Sought: a crystal among 14 crystals that contain zirconium with a density of states near the Fermi level of 0.57 states/eV per atom, to within 0.03 states/eV per atom. Calculations use LDA in VASP, one candidate after another. The following values of volume per atom for the candidates come from earlier calculations.

```
candidate   structure  volume per atom (Å³)
ZrAlIr4         F-43m                15.952
ZrAu        CsCl type                18.990
ZrTiTe4         P-3m1                26.097
Zr2Nb3N5         R-3m                10.816
ZrTi3N4         Pm-3m                 9.865
ZrReTe2S2       P-6m2                21.869
Zr2TaWSi4          Pm                15.606
ZrTiW2Si4        Pmm2                15.170
ZrB         rock salt                14.143
ZrHf3N4         Pm-3m                11.243
Zr6MnTe2        P-62m                20.119
BaNaZr2O6      P4/mmm                14.112
ZrTiNi2Si4         Pm                13.181
ZrVSi2         P4/mmm                16.414
```

Among crystals that contain zirconium, a larger volume per atom mostly goes with a higher density of states near the Fermi level, according to earlier results. The choice of candidate follows this.

The first candidate is ZrHf3N4, and its density of states near the Fermi level comes out as 0.30 states/eV per atom. The result is too low. Next is Zr2TaWSi4, whose volume per atom is larger at 15.606 Å³, and it gives 0.59 states/eV per atom. This crystal meets the target within the tolerance, which ends the search.